The task here is to pick out, from 9 crystals that contain cadmium, one with an effective electron mass of 0.34 mₑ to within 0.01 mₑ. The effective electron mass is calculated one crystal after another, using PBEsol in VASP. From earlier calculations, the minimum direct gap of each candidate is already known:

| candidate | structure | minimum direct gap (eV) |
|---|---|---|
| CdSb2O6 | P-31m | 1.8 |
| CsCdCO3F | P-6m2 | 1.4 |
| Mg3Zn2CdTe6 | P3m1 | 1.1 |
| K2CdH4 | I4/mmm | 2.7 |
| MgCdTe2 | R3m | 1.3 |
| Mg3CdSi2Ge2N8 | P1 | 2.8 |
| ZnCd5SeS5 | Cm | 1.0 |
| Cd2SiGeN4 | P2_1 | 1.7 |
| MgCdW2O8 | P2 | 3.1 |

For crystals that contain cadmium, previous results show the effective electron mass is mostly larger where the minimum direct gap is larger. We use this to pick the next candidate. Cd2SiGeN4 goes first and comes out at 0.22 mₑ. That's too low, so next is a crystal with a larger minimum direct gap: CdSb2O6, at 1.8 eV. It gives 0.23 mₑ. The result is below the target, so the next candidate should have a larger minimum direct gap. K2CdH4 has 2.7 eV and comes out at 0.37 mₑ. Nothing found after three runs. The goal was 0.34 mₑ, and the results point to a minimum direct gap somewhere between 1.8 eV and 2.7 eV. No candidate left to try sits in that range. The nearest value came from K2CdH4, with 0.37 mₑ.